At which strain along [0001] under uniaxial stress does the transverse strain of Ti2AlC (P6_3/mmc) reach -0.257 %, within 0.030 %? Calculations with HSE06 in the unnamed code answer this. Values are available at -2, -1, +1 and +2 %. Other settings have no entries.

The first run, at +1 %, gives -0.142 %.

The last value was too high. It is known that a crystal that is stretched in one direction usually shrinks across it. The next run therefore uses +2 %, and the result is -0.272 %. This is within the tolerance. The search ends here.